Density of BaCaHf2O6 (I-42m) as a function of pressure

At which pressure does the density of BaCaHf2O6 (I-42m) come to 7.85 g/cm³, within a tolerance of 0.01 g/cm³? This is established through calculations with PBEsol using Quantum ESPRESSO. Calculations can be performed only at the following settings: 0, 1.5, 3 and 4.5 GPa.

An initial calculation at 0 GPa yields 7.72 g/cm³.

It is known that pressure raises the density. As the value at this stage is too low, the search proceeds to 3 GPa, which gives 7.86 g/cm³.

This value lies within the tolerance, and the search concludes.

Interpolating between the calculated points, the target of exactly 7.85 g/cm³ would be reached at approximately 2.79 GPa.